# Among crystals with the rock-salt structure, one crystal with the wanted minimum direct gap

Among 12 crystals with the rock-salt structure, a crystal is sought whose minimum direct gap is 7.71 eV, within 0.10 eV. Each candidate is calculated in turn with G0W0@LDA, using ABINIT 10.8.3. The structures used were those relaxed previously with r2SCAN, a separate method. Each candidate's mean atomic mass is known beforehand and given in the table.

| candidate | mean atomic mass (u) |
|---|---|
| TlCl | 119.9 |
| BaO | 76.7 |
| CaS | 36.1 |
| SrS | 59.8 |
| KBr | 59.5 |
| SrTe | 107.6 |
| SrSe | 83.3 |
| NaI | 74.9 |
| MgO | 20.2 |
| BaTe | 132.5 |
| NaBr | 51.4 |
| RbBr | 82.7 |

Among crystals with the rock-salt structure, a higher mean atomic mass has in earlier results mostly gone with a smaller minimum direct gap. The search makes use of this.

The calculation for NaBr, the first candidate, gives a minimum direct gap of 6.54 eV. As the value is below the target, MgO is tried next, having a lower mean atomic mass (20.2 u). It yields 7.67 eV. This crystal fulfils the requirement. No further candidates are examined.